Finding the right thickness of a film with (11-20) faces for a chosen ionisation energy in SrMg2As2 (P-3m1)

At which thickness of a film with (11-20) faces does the ionisation energy of SrMg2As2 (P-3m1) reach 4.54 eV, within 0.01 eV? Calculations with LDA in VASP can answer this. The structures themselves were not relaxed here. That was done before, with HSE06. Runs were possible at a fixed set of settings only. These were 4.4, 8.8, 13.2 and 17.6 Å.

At 13.2 Å, the calculation gives 4.46 eV.
This falls short of the target. A single run cannot show the trend, so we test 4.4 Å. It gives 4.54 eV.
This is close enough to the target of 4.54 eV. The search stops after two runs.